Among 15 crystals that contain phosphorus, the aim was to find one with a minimum optical phonon frequency of 57.0 cm⁻¹ within 7.0 cm⁻¹. The minimum optical phonon frequency was calculated for one candidate at a time with revPBE in SIESTA 5.4.2.

For each candidate, the volume per atom was already available from earlier calculations and is listed here.

| candidate | volume per atom (Å³) |
|---|---|
| InBP2 (P-4m2) | 18.601 |
| GaBP2 (P-4m2) | 16.363 |
| MgSnP2 (P3m1) | 26.671 |
| MoP (WC type) | 14.725 |
| Al2PN (P-4m2) | 15.341 |
| K3P (P6_3/mmc) | 37.679 |
| SrHfP2 (R-3m) | 23.201 |
| Al2PN (R3m) | 15.552 |
| InP (wurtzite) | 27.409 |
| Al3P2N (P3m1) | 17.495 |
| AlBP2 (P-4m2) | 16.328 |
| Ta2NbP3 (P-6) | 18.288 |
| InAgPCl (P3m1) | 28.610 |
| TaNbP2 (Imm2) | 16.108 |
| Al3As2P (P3m1) | 23.100 |

The choice was guided by earlier results for crystals that contain phosphorus, in which a larger volume per atom mostly went with a lower minimum optical phonon frequency. Starting with GaBP2, we obtained 164.9 cm⁻¹. The value was above the target. A crystal with a larger volume per atom, SrHfP2 at 23.201 Å³, was calculated next and yielded 95.6 cm⁻¹. From the last two results, a straight line indicated a volume per atom of about 27.010 Å³. Of the crystals not yet calculated, MgSnP2 (26.671 Å³) was closest and gave 75.2 cm⁻¹. The straight line through the previous two results reached the target at a volume per atom of about 29.767 Å³. Among those left, InAgPCl was nearest, at 28.610 Å³, and its result was 29.0 cm⁻¹. Fitting a straight line to the last two points gave a volume per atom of roughly 27.435 Å³ for the target. The candidate nearest to this, InP (27.409 Å³), gave 53.0 cm⁻¹. This crystal was therefore the one sought, and the search ended.